This search goes through 11 crystals of space group R-3m looking for a maximum zone-centre phonon frequency without LO shift of 108.47 cm⁻¹ within 20.00 cm⁻¹. The maximum zone-centre phonon frequency without LO shift of each candidate comes from a separate PBEsol calculation in VASP 6.6.1. From earlier calculations, the mean nearest-neighbour distance of every candidate is already known:

```
candidate  mean nearest-neighbour distance (Å)
Ba2AuClO2                                2.391
RbLaO2                                   2.576
Sc2AsSe                                  2.687
HfSnO4                                   2.171
AlAgS2                                   2.346
TlBiTe2                                  3.188
BaGeF6                                   1.936
AlCuSe2                                  2.318
Sc3GaH12                                 1.850
Ga4C3                                    2.005
KCoO2                                    2.103
```

Earlier results for crystals of space group R-3m show that those with a larger mean nearest-neighbour distance mostly have a lower maximum zone-centre phonon frequency without LO shift. This guides which candidate to try next.

1. Our first calculation is for AlAgS2, with a result of 464.96 cm⁻¹.
2. Above target. Going to a larger mean nearest-neighbour distance, we calculate Sc2AsSe (2.687 Å) and get 262.50 cm⁻¹.
3. We need to come down, so we try TlBiTe2, whose mean nearest-neighbour distance of 3.188 Å is larger. The calculation gives 108.22 cm⁻¹.

Since the value is within the tolerance, this is the crystal the search was meant to find.